We search 8 crystals that contain lead for an effective electron mass of 0.397 mₑ, within 0.040 mₑ, running PBE in the unnamed code for one candidate at a time.

From earlier calculations, the band gap of each candidate is already known:

| candidate | band gap (eV) |
|---|---|
| SrSn2PbO6 (I-42m) | 1.391 |
| SrSn2PbO6 (Pmm2) | 0.931 |
| Si3PbO8 (Cmmm) | 1.530 |
| SrPb2Cl6 (I4/mmm) | 2.007 |
| Ba2Ti3PbO9 (P3m1) | 2.598 |
| TlPbI3 (Cmcm) | 2.163 |
| SiGe2Pb3C6 (P31m) | 0.344 |
| WMoPb2O8 (I-4) | 3.019 |

Among crystals that contain lead, a larger band gap has mostly gone with a larger effective electron mass in earlier results, and this guides which candidate we try. We start with SrPb2Cl6. Its effective electron mass comes out as 1.012 mₑ. The value is above the target. A smaller band gap is therefore sought, and SrSn2PbO6 (Pmm2) (0.931 eV) is calculated next, giving 0.228 mₑ. Following a straight line through the last two points, we look for a band gap near 1.163 eV. That leads to SrSn2PbO6 (I-42m) (1.391 eV), with a result of 0.433 mₑ. The result is close enough to 0.397 mₑ, so we have found the crystal we were after.